**Which of the films that contain arsenic has the wanted electron affinity**

Target: an electron affinity of 4.27 eV, within 0.04 eV. Candidates: 11 films that contain arsenic. Each is calculated in turn with LDA, using CP2K. The crystal structures were relaxed beforehand with PBEsol. From earlier calculations, the candidates have the following band gaps:

| candidate | crystal structure | film | band gap (eV) |
|---|---|---|---|
| La5As4P(100) | Immm | 4.3 Å | 0.80 |
| Al2GaBSb2As2(010) | Cm | 10.0 Å | 0.68 |
| GaInSbAs(11-20) | P3m1 | 6.4 Å | 0.36 |
| B2AsN(010) | C2/m | 6.6 Å | 0.36 |
| Al5As4P(100) | I-4 | 8.9 Å | 0.22 |
| Ga5As4P(11-20) | R3m | 4.0 Å | 1.54 |
| AlGa2As2P(11-20) | P3m1 | 4.0 Å | 1.72 |
| Ga3In2As5(11-20) | R3m | 8.2 Å | 1.00 |
| AlGa3As3P(11-20) | R3m | 9.9 Å | 0.74 |
| Ga2AsN(11-20) | R3m | 5.4 Å | 0.30 |
| Al2GaIn3As3P3(010) | Cm | 18.4 Å | 1.02 |

The choice uses a trend from earlier results for films that contain arsenic: where the band gap is larger, the electron affinity is mostly smaller. First candidate: Al5As4P(100), with 4.66 eV. Since the value is too high, the next candidate has a larger band gap: GaInSbAs(11-20), with 0.36 eV. Result: 4.68 eV. GaInSbAs(11-20) does not follow the guide, as its result moved away from the target. So more than band gap matters, and the search continues. To lower the result, the next crystal has a larger band gap: Al2GaBSb2As2(010), 0.68 eV, giving 4.50 eV. The last two results give a linear estimate of about 1.09 eV for the band gap. Among the rest, Al2GaIn3As3P3(010) (1.02 eV) is nearest. It gives 4.27 eV. With this result the target 4.27 eV is met, and this crystal is the answer.